At which share of Sn replaced by Si does the maximum gap near the Fermi level of SnS2 (CdI2 type) reach 1.557 eV, within 0.009 eV? Calculations with r2SCAN+rVV10 in VASP answer this. Runs are possible only at 0, 5.56, 11.11 and 16.67 %.

We start at 0 %. The result is 1.742 eV. The first run sat at the edge of the available settings. Its value came out too high. All remaining candidates lie on one side, and 11.11 % is next. It yields 1.703 eV.

That step helped, but not enough. We go on to 16.67 %. There the value is 1.562 eV. This falls within the tolerance of the target value, 1.557 eV. The search ends after three runs.